For GeSn2Te4 (C2/m), the share of Te replaced by Se is varied until the mean nearest-neighbour distance reaches 2.9268 Å within 0.0090 Å. Each run is a PET-OMAD-S calculation in UPET. Results are available for 0, 25, 50, 75 and 100 %, and nowhere in between.

First, at 25 %: 2.8179 Å. This is too low, and one run does not show which way to go, so a second run follows at 0 %. It gives 2.9219 Å. That result is close enough to 2.9268 Å, and the search stops after two runs.